### Searching films that contain cobalt for a chosen net spin moment per atom

Which of 10 films that contain cobalt has a net spin moment per atom of 0.477 μB, within 0.050 μB? We calculate the net spin moment per atom with PBE in GPAW 26.7.0, one candidate at a time. The table lists the density of states near the Fermi level of every candidate, taken from earlier calculations.

| candidate | crystal structure | film | DOS within 0.2 eV of the Fermi level (states/eV per atom) |
|---|---|---|---|
| CoRu2Sn(110) | Heusler | 8.8 Å | 1.56 |
| LiCoAs(100) | P4/nmm | 5.6 Å | 0.64 |
| Fe3Co2(110) | – | 10 Å, Co at the surface | 0.92 |
| CoAu4(311) | – | 12 Å, Co at the surface | 0.88 |
| ZnCo(10-10) | NiAs type | 6.8 Å | 0.89 |
| Co9Cu(010) | Amm2 | 6.3 Å | 1.12 |
| Ti2Co(0001) | – | 14 Å, Co at the surface | 1.22 |
| AlCoAg(11-20) | P3m1 | 7.0 Å | 0.74 |
| CoAg(10-10) | R-3m | 4.7 Å | 1.38 |
| Co2Rh(11-20) | CdI2 type | 3.9 Å | 1.52 |

The choice follows a trend seen in earlier results for films that contain cobalt. Those with a higher density of states near the Fermi level mostly have a larger net spin moment per atom.

For Co9Cu(010), our first candidate, the net spin moment per atom is 1.619 μB. Since the value lies above the target, we move to a lower density of states near the Fermi level and take AlCoAg(11-20), at 0.74 states/eV per atom. It yields 0.489 μB. With this crystal the search is complete after two runs, since it is the one we are looking for.